The task is to find, among 13 crystals of space group Pn-3m, a crystal whose density is 1.252 g/cm³ to within 0.300 g/cm³. Each candidate is calculated separately using SevenNet 0.13.0 with SevenNet-l3i5.

For every candidate I already have the mean atomic mass, given in this table.

```
candidate	mean atomic mass (u)
Li2O	9.96
Pt2SiGe3	106.02
Zn3P2	51.62
Mg3Sb2	63.29
Zn3Sb2	87.93
Cd3P2	79.84
Na2O	20.66
Y2O3	45.16
AlGa3Au2	105.02
Zn3Bi2	122.82
Cd3Bi2	151.04
Cd3Sb2	116.15
SiC2N4	15.45
```

Earlier results for crystals of space group Pn-3m show that those with a higher mean atomic mass mostly have a higher density, and I used this to guide my choice.

First I calculated Y2O3, and the density is 4.865 g/cm³. Since the result is too high, I moved to SiC2N4, whose mean atomic mass is lower at 15.45 u. The result is 1.203 g/cm³. With this result, I have found the crystal I was looking for, after two runs.